Calculations with optB86b-vdW in VASP 6.6.1 are run on one candidate at a time to find which of 11 crystals that contain scandium has an elastic constant C11 of 359 GPa, within 10 GPa.

Values of the mean nearest-neighbour distance for all candidates, taken from earlier calculations, appear in the following table.

```
candidate           mean nearest-neighbour distance (Å)
Sc4Al3Ru (Im-3m)                                   2.87
ScIn3 (Cu3Au type)                                 3.18
ScIr3 (Cu3Au type)                                 2.78
ScGa3 (Cu3Au type)                                 2.89
ScN (rock salt)                                    2.25
Sc2InN3 (P-3m1)                                    2.26
ScAl3 (Cu3Au type)                                 2.89
ScN (zinc blende)                                  2.11
Sc2AlN3 (P-3m1)                                    2.16
YScN2 (P4/mmm)                                     2.35
ScSi3 (Cu3Au type)                                 2.80
```

For crystals that contain scandium, earlier results show that the mean nearest-neighbour distance and the elastic constant C11 mostly move in opposite directions, with a larger mean nearest-neighbour distance usually meaning a lower elastic constant C11. This pattern guided which candidates were tried.

Calculating ScIn3 first yields an elastic constant C11 of 95 GPa.

Being below the target, this calls for a smaller mean nearest-neighbour distance. The next candidate is therefore YScN2, whose mean nearest-neighbour distance of 2.35 Å leads to 367 GPa.

This crystal is the one that was looked for, and the search stopped here.